### Finding the thickness of a film with (11-20) faces that gives AlBN2 (P3m1) a wanted electron affinity

The aim is to find the thickness of a film with (11-20) faces at which AlBN2 (P3m1) has an electron affinity of 2.52 eV, to within 0.03 eV. Runs are made with PBEsol in Quantum ESPRESSO. The calculations are limited to 4.3, 5.7, 7.1 and 8.6 Å, and no other settings are possible.

At 5.7 Å the result is 2.79 eV. That is higher than wanted, but from one run the direction is unclear. A run at 8.6 Å gives 2.46 eV. With the target between the values at 5.7 Å and 8.6 Å, the next calculation is at 7.1 Å. It gives 2.54 eV. That is close enough to the target 2.52 eV, and the search ends after three runs.